Sought is a crystal among 12 crystals of three elements whose mean nearest-neighbour distance lies within 0.06 Å of 3.18 Å. Calculations use RPBE in SIESTA, one candidate after another.

Each candidate's mean atomic mass is listed here:

| candidate | mean atomic mass (u) |
|---|---|
| YMoSi (P4/nmm) | 71.0 |
| ScAlO3 (R3c) | 24.0 |
| Sc6BiSb (P-6m2) | 75.1 |
| CoNi3Sn4 (R3) | 88.7 |
| Y6ZnAg (P-6m2) | 88.3 |
| PbZrO3 (cubic perovskite) | 69.3 |
| TiWO4 (Pnc2) | 49.3 |
| TiSi2O6 (C2) | 22.2 |
| GeSn6Pb9 (R3m) | 165.6 |
| TaIrO4 (P2_1/c) | 72.9 |
| Cs3SF (Pm-3m) | 90.0 |
| B2PN (P-4m2) | 16.7 |

Earlier results for crystals of three elements show that those with a higher mean atomic mass mostly have a larger mean nearest-neighbour distance. This guides the choice of the next candidate. The search begins with TiSi2O6, which gives 1.67 Å. Since the value is too low, the search moves to a higher mean atomic mass. The choice is Cs3SF (90.0 u), which gives 3.15 Å. Since this result meets the target within the tolerance, this crystal is the answer.